Finding the biaxial strain in the (100) plane that gives CaZrPd4P4 (C2/m) a desired in-plane stress

Using VASP 6.6.1 with PBE, we looked for the biaxial strain in the (100) plane at which CaZrPd4P4 (C2/m) attains an in-plane stress of -0.695 GPa, accepting results within 0.100 GPa. Runs are available at -1, -0.5, +0.5 and +1 % and at no other settings.

At +0.5 %, the starting point, the result is 0.688 GPa. The value so far is too high. Since more stretching needs more tensile stress, the next run moved to -0.5 %, which gave -0.697 GPa. That result lies within the tolerance, and no further runs were needed. The search took two runs in total.